A value of the biaxial strain in the (0001) plane is sought for which Al2GaInP4 (P3m1) has a minimum direct gap of 1.20 eV, within 0.02 eV. The minimum direct gap is calculated with PBEsol using VASP 6.6.1. The available settings are restricted to -1.5, 0, +1.5 and +3 %.

A first calculation is made at 0 %, with the result 1.07 eV.

The value is below the target, and the direction of change is not yet known, so +1.5 % is tried next. It gives 0.91 eV.

A linear estimate from the last two results places the target near -1.2 %. The closest setting available is -1.5 %, which yields 1.21 eV.

With 1.21 eV at -1.5 %, the result lies within the tolerance, and the search ends after three runs.